Candidates: 10 films with (111) faces. Target: an electron affinity of 3.9 eV, within 0.1 eV. Method PBEsol, code Quantum ESPRESSO 7.5, one candidate per run.

From earlier calculations, the band gap values are as follows.

```
candidate    crystal structure                              film  band gap (eV)
Ag2O(111)                Pn-3m                             5.4 Å           0.74
CaCl2(111)            fluorite                             7.6 Å           5.23
Si3F(111)                    –   9 Å, H-capped, F at the surface           0.77
CaBrCl(111)                  –            8 Å, Br at the surface           4.88
Cu2O(111)                Pn-3m                             9.8 Å           0.58
Mg3P2(111)               Pn-3m                            10.4 Å           1.32
SrF2(111)             fluorite                            16.6 Å           6.51
Si3Cl(111)                   –  9 Å, H-capped, Cl at the surface           0.81
SrCl2(111)            fluorite                             4.0 Å           5.06
LaB6(111)                Pm-3m                             4.8 Å           0.18
```

Among films with (111) faces, a larger band gap mostly goes with a smaller electron affinity, according to earlier results. The search uses this. The search starts with Mg3P2(111), which gives 3.0 eV. The value is below the target, so LaB6(111) comes next. Its band gap, 0.18 eV, is smaller, and its result is 3.9 eV. This crystal meets the criterion, so no further candidates are checked.